Which of 9 crystals of space group P6_3mc that contain sulfur has a volume per atom of 28.9 Å³, within 0.3 Å³? The volume per atom is calculated with PBE in VASP 6.6.1, one candidate at a time. Known values of the mean atomic mass for all candidates:

| candidate | mean atomic mass (u) |
|---|---|
| HgS | 116.33 |
| ZnS | 48.72 |
| CdS | 72.23 |
| Hg2SeS | 128.05 |
| TaAgS2 | 88.23 |
| SrMnS3 | 47.75 |
| La4NiS6O | 68.56 |
| CdPbSeS | 107.66 |
| SrSnS3 | 60.50 |

For crystals of space group P6_3mc that contain sulfur, earlier results link a higher mean atomic mass to a larger volume per atom in most cases. The choice of the next candidate follows this trend.

1. The search starts with ZnS, which gives 20.2 Å³.
2. The value is too low. With a higher mean atomic mass of 116.33 u, HgS is next and gives 27.0 Å³.
3. To raise the result, a crystal with a higher mean atomic mass is taken: Hg2SeS (128.05 u). Its result is 28.9 Å³.

Its result meets the target of 28.9 Å³ within the tolerance, and the search among the crystals ends.